Calculations with LDA (VWN) in FLEUR serve to find the pressure at which the minimum direct gap of MgZnBrN (R3m) equals 1.341 eV within 0.005 eV. The geometries come from an earlier relaxation with r2SCAN+D3(BJ). Calculations are available only at 0, 0.5, 1 and 1.5 GPa.

A first calculation at 1.5 GPa gives 1.370 eV.
The first run, at the extreme end of the available settings, gives a value above the target, so only the settings on one side remain. The next is 1 GPa, which gives 1.341 eV.
The result meets the target of 1.341 eV within the tolerance, so the search stops here.